The target is a mean nearest-neighbour distance of 2.7639 Å for SiSn2Pb (Pmm2), within 0.0020 Å. The corresponding biaxial strain in the (001) plane is located by a sequence of PBE calculations in ABINIT. Within the present scheme, calculations are possible exclusively at -1.5, -0.75, 0, +0.75 and +1.5 %.

Starting at 0 %, the calculation returns 2.7482 Å. The current value is too low. It is known that stretching a crystal usually moves its atoms apart. The search therefore moves to +1.5 %, which yields 2.7643 Å. This value meets the target of 2.7639 Å within the tolerance, and no further run is needed. From interpolation between the calculated points, a value of exactly 2.7639 Å corresponds to about +1.463 %.